**Searching crystals that contain titanium for a chosen density of states near the Fermi level**

The task is to find which of 12 crystals that contain titanium has a density of states near the Fermi level of 0.370 states/eV per atom, to within 0.030 states/eV per atom. Calculations with PBEsol in VASP give the density of states near the Fermi level of one candidate at a time.

Previous calculations fix the volume per atom of every candidate. The table below gathers these results.

| candidate | structure | volume per atom (Å³) |
|---|---|---|
| TiMo3N4 | C2/m | 9.69 |
| Ti2CoCu | P4mm | 13.29 |
| TiTa2VC4 | C2/m | 10.19 |
| TiAl2Cu | Pmn2_1 | 14.52 |
| TiVO4 | Cmmm | 10.04 |
| Ti4Al3Si | Cmmm | 15.23 |
| TiV | Pmmn | 14.71 |
| TiAgPdSi | F-43m | 14.84 |
| TiW3N2 | Imm2 | 11.80 |
| TiTa2Mo3 | P4/mmm | 16.03 |
| TiTaAl3Co3 | Pmm2 | 13.25 |
| LaTiAl4 | P6/mmm | 19.65 |

Earlier results indicate that, within crystals that contain titanium, the density of states near the Fermi level is mostly higher where the volume per atom is larger. This trend guides the selection.

The first candidate is TiTaAl3Co3, and its density of states near the Fermi level is 0.929 states/eV per atom.

Too high, so we pick a crystal with a smaller volume per atom. The choice is TiMo3N4, at 9.69 Å³, which gives 0.391 states/eV per atom.

This meets the target of 0.370 states/eV per atom, so this crystal is the one sought.